# Searching among crystals that contain indium for a target minimum direct gap

Among 12 crystals that contain indium, we look for a minimum direct gap of 2.2 eV, within 0.1 eV. The minimum direct gap of each candidate is calculated in turn, with optB88-vdW in VASP 6.6.1. Keep in mind that the structures were not relaxed with the same method: the relaxation was done with r2SCAN.

The mean atomic mass of all candidates is known beforehand and is given in the table.

| candidate | structure | mean atomic mass (u) |
|---|---|---|
| Al2In2AsP3 | R3m | 56.43 |
| Al3In2N5 | Immm | 38.06 |
| NbIn2SbO8 | Cm | 47.69 |
| Ga3In2P5 | I-4m2 | 59.37 |
| LaInSe3 | Pnma | 98.13 |
| InAlN2 | P-6m2 | 42.45 |
| GaInAg2S4 | I-4 | 66.07 |
| AlIn2N3 | Immm | 49.77 |
| Ga3In2N5 | I-4m2 | 50.88 |
| ScInO3 | Cm | 41.55 |
| InBO3 | R-3c | 34.73 |
| Y3In2N5 | Immm | 56.64 |

Among crystals that contain indium, a higher mean atomic mass has mostly gone with a smaller minimum direct gap in earlier results. This tells us where to look first.

1. We begin with Ga3In2P5, which gives 0.9 eV.
2. That is too low, so we turn to a crystal with a lower mean atomic mass: InBO3, with 34.73 u. It gives 3.4 eV.
3. From the last two results, a straight line suggests a mean atomic mass of roughly 46.56 u. Among the candidates still open, NbIn2SbO8 is closest with 47.69 u. It gives 2.1 eV.

So this crystal fits the target within the tolerance, and we stop here.